There are 14 crystals that contain indium to choose from. We want one whose minimum direct gap is 1.39 eV, within 0.04 eV, and we calculate one candidate at a time with r2SCAN+rVV10 in VASP. A different method, PBE+D3(BJ), was used to relax the structures first. The mean atomic mass of every candidate is known beforehand and is shown below.

<table>
<tr><th>candidate</th><th>structure</th><th>mean atomic mass (u)</th></tr>
<tr><td>GaInS2</td><td>P6_3mc</td><td>62.17</td></tr>
<tr><td>In2SeS</td><td>P-6m2</td><td>85.17</td></tr>
<tr><td>InSb3Se6</td><td>R3m</td><td>95.39</td></tr>
<tr><td>In2Sb2Te3Se3</td><td>Cm</td><td>109.29</td></tr>
<tr><td>GaIn3Se2S2</td><td>P3m1</td><td>79.53</td></tr>
<tr><td>InBrO</td><td>Pmmn</td><td>70.24</td></tr>
<tr><td>Ga3In5Se6S2</td><td>P3m1</td><td>82.58</td></tr>
<tr><td>InBi2SbSe6</td><td>R3m</td><td>112.84</td></tr>
<tr><td>ZnIn2S4</td><td>R3m</td><td>60.47</td></tr>
<tr><td>InB5Sb3N3</td><td>C2</td><td>48.01</td></tr>
<tr><td>In8Te2Se3S3</td><td>P3m1</td><td>94.18</td></tr>
<tr><td>In2B4P3N3</td><td>Amm2</td><td>33.99</td></tr>
<tr><td>In4Se3S3</td><td>P2/m</td><td>79.24</td></tr>
<tr><td>GaIn3Te2Se2</td><td>Cm</td><td>103.42</td></tr>
</table>

We can make use of earlier results for crystals that contain indium. In those, the mean atomic mass and the minimum direct gap mostly move in opposite directions, so a higher mean atomic mass points to a smaller minimum direct gap.

The first candidate is Ga3In5Se6S2, which gives 0.91 eV.

Too low. To bring the value up, we move to a lower mean atomic mass. The next candidate is GaInS2 with 62.17 u, and it gives 1.40 eV.

That value is near enough to the target, and we stop here with this crystal.